# The in-plane stress of NiCu8Ag6Pt (Pm) as a function of the biaxial strain in the (010) plane

Which biaxial strain in the (010) plane brings the in-plane stress of NiCu8Ag6Pt (Pm) to −2.282 GPa, within 0.400 GPa, was established by successive EAM calculations with LAMMPS. Calculations are available only at -2.4, -1.2, +1.2 and +2.4 %, so the search is confined to these settings.

The value obtained at −2.4 %, the starting point, is −4.243 GPa.

Because more stretching needs more tensile stress, a result that is too low points to the side of the range where −1.2 % lies, and the run at that setting gave −2.123 GPa.

This lies within the tolerance, and the search ended there.